Our aim is to find the biaxial strain in the (110) plane at which SrTe (rock salt) has a mean nearest-neighbour distance of 3.378 Å, within 0.003 Å. To this end we carry out a series of PBE calculations in VASP 6.6.1. In answering this, we are restricted to the settings at which a run can be made, namely -1.2, 0, +1.2 and +2.4 %.

The first run, at +1.2 %, gives 3.369 Å. So far the result is too low. Physics tells us that stretching a crystal usually moves its atoms apart, and following that hint we move to +2.4 %, where the value comes out at 3.377 Å. This meets the target of 3.378 Å within the tolerance, which brings the search to an end.